## Target mean nearest-neighbour distance in crystals of space group P2_1/m

The question is which of 11 crystals of space group P2_1/m has a mean nearest-neighbour distance of 2.722 Å, within 0.040 Å. The mean nearest-neighbour distance is calculated with rev-vdW-DF2 in VASP, one candidate after the other. Known mean atomic mass of each candidate:

| candidate | mean atomic mass (u) |
|---|---|
| HfPtSe4 | 115 |
| Ge3SO6 | 35 |
| MnRuP2 | 54 |
| TiTe3 | 108 |
| ReWTe4 | 147 |
| ReMoTe4 | 132 |
| MoTeO6 | 40 |
| TiS3 | 36 |
| TiSe3 | 71 |
| Mo2SeS3 | 61 |
| ZrTe3 | 119 |

For crystals of space group P2_1/m, earlier results link the two properties. Those with a higher mean atomic mass mostly have a larger mean nearest-neighbour distance. The next candidate is chosen on this basis. The first candidate is Ge3SO6. Its mean nearest-neighbour distance comes out as 1.724 Å. The result is below the target. Next is ReWTe4, whose mean atomic mass is higher, at 147 u. It gives 2.721 Å. The search is complete. This is the crystal it was looking for.